Screening crystals that contain titanium by density of states near the Fermi level

Among 13 crystals that contain titanium, we look for a density of states near the Fermi level of 0.212 states/eV per atom within 0.040 states/eV per atom, computing each candidate with r2SCAN in the unnamed plane-wave code.

Earlier calculations give the mean nearest-neighbour distance for every candidate, as the following table shows.

```
candidate,mean nearest-neighbour distance (Å)
TiFe (CsCl type),2.54
CaMgTi2P4 (P4/mmm),2.60
Zr2TiZn (P4/mmm),2.94
Ti6AlGaC2 (P4/mmm),2.25
SrTiNiAs2 (I-4m2),2.63
TiWO4 (I-4m2),1.95
Ti4W5 (P-3m1),2.61
TiAg (I4_1/amd),2.88
TiWSi2 (P-6m2),2.58
TiVSi2Ge2 (F222),2.54
Ti4Al5Ag (P4/mmm),2.82
TiTaAlRu (P4mm),2.70
HfTi2TaN4 (I-4m2),2.16
```

For crystals that contain titanium, earlier results link a larger mean nearest-neighbour distance with a higher density of states near the Fermi level in most cases. The next choice relies on this.

1. We start with CaMgTi2P4. The calculation gives 0.273 states/eV per atom.
2. Too high. Next comes TiFe, with a smaller mean nearest-neighbour distance of 2.54 Å. We obtain 0.188 states/eV per atom.

The result lies within the tolerance. We take this crystal as the answer and end the search.